The question is which of 10 point defects in crystals that contain silicon reaches a substitution energy of 4.798 eV, within 0.200 eV. Each candidate is calculated in turn, with HSE06 in the unnamed plane-wave code.

Earlier calculations give the distance to the site's neighbours of each candidate. The table lists them.

| candidate | crystal structure | defect | mean distance to neighbours (Å) |
|---|---|---|---|
| YSi2 | I4_1/amd | La-doped, cell of 30 atoms | 3.1287 |
| Ni2Si3 | P6_3/mmc | Pt-doped, cell of 30 atoms | 2.4723 |
| SrPt2Si | P6_222 | La-doped, cell of 36 atoms | 3.5133 |
| BaSi2 | CdI2 type | W-doped, cell of 27 atoms | 2.6796 |
| Zr3Ti3SiGe2 | P-62m | Bi-doped, cell of 54 atoms | 2.9015 |
| MgSiN2 | Pna2_1 | Sb-doped, cell of 32 atoms | 2.3972 |
| Si2N2O | Cmc2_1 | Mn-doped, cell of 40 atoms | 1.8165 |
| Ti2MoSi2 | P4/mbm | Cr-doped, cell of 30 atoms | 2.5049 |
| Y5Si3 | P6_3/mcm | Pb-doped, cell of 32 atoms | 3.2788 |
| CuAgHgSiSe4 | I-4 | Zn-doped, cell of 32 atoms | 2.5571 |

Earlier data on point defects in crystals that contain silicon: distance to the site's neighbours and substitution energy mostly move in opposite directions. So a larger distance to the site's neighbours points to a lower substitution energy. This guides the selection.

1. Pt-doped Ni2Si3 is calculated first. The substitution energy is −0.432 eV.
2. The last result is too low, so the search moves to a smaller distance to the site's neighbours. Mn-doped Si2N2O (1.8165 Å) gives 4.941 eV.

It meets the target of 4.798 eV within the tolerance. The search stops after two runs.